**Screening crystals of three elements for a given band gap**

This search runs through 15 crystals of three elements one at a time, calculating the band gap with GLLB-SC in GPAW, until one gives 3.966 eV within 0.100 eV. All calculations start from structures relaxed earlier with PBE. The candidates and their known mean atomic masses:

\begin{tabular}{lrr}
\hline
candidate & structure & mean atomic mass (u) \\
\hline
Cd6Se5S & P3m1 & 91.8 \\
CsPbBr3 & I4/mcm & 116.0 \\
HfPtSi & half-Heusler & 133.9 \\
InTlTe2 & I4/mcm & 143.6 \\
NaBiO2 & P6\_3/mmc & 66.0 \\
BaTiO3 & cubic perovskite & 46.6 \\
AlGa2N3 & Cm & 34.7 \\
YInN2 & I4\_1/amd & 57.9 \\
Cs2PbCl6 & Fm-3m & 76.2 \\
WTeO6 & R-3 & 50.9 \\
In2Ge2O7 & C2/m & 44.3 \\
BaMg2As2 & P-3m1 & 67.2 \\
ScGaO3 & Cm & 32.5 \\
Ga2AsP & P-4m2 & 61.3 \\
HfGe2N4 & Pm & 54.3 \\
\hline
\end{tabular}

For crystals of three elements, earlier results link a higher mean atomic mass to a smaller band gap in most cases. Candidates are chosen with this in mind.

For Cd6Se5S, the first candidate, the band gap is 1.421 eV. Since the value is below the target, the search moves to a lower mean atomic mass. ScGaO3, at 32.5 u, yields 5.231 eV. Linear estimate from the last two results: a mean atomic mass of about 52.2 u. The closest remaining candidate is WTeO6, at 50.9 u. Result: 3.145 eV. The last two results define a straight line that reaches the target at a mean atomic mass of about 43.7 u. The next candidate, In2Ge2O7 (44.3 u), gives 4.016 eV. The search ends with this crystal.